Finding the strain along [001] under uniaxial stress at which ZnAl2O4 (spinel) reaches a target minimum direct gap

To answer at which strain along [001] under uniaxial stress the minimum direct gap of ZnAl2O4 (spinel) reaches 6.683 eV within 0.004 eV, runs with GLLB-SC in GPAW 26.7.0 are carried out. Relaxed structures were taken from a prior step with PBEsol. Within this work, runs are possible at 0, +0.8, +1.6 and +2.4 % and at no other settings.

Starting at 0 %, the calculation gives 6.736 eV. A value that is too high at an end of the range leaves just one direction to go. So the search moves to +1.6 %. This run gives 6.681 eV. The tolerance is satisfied at this point, which concludes the search.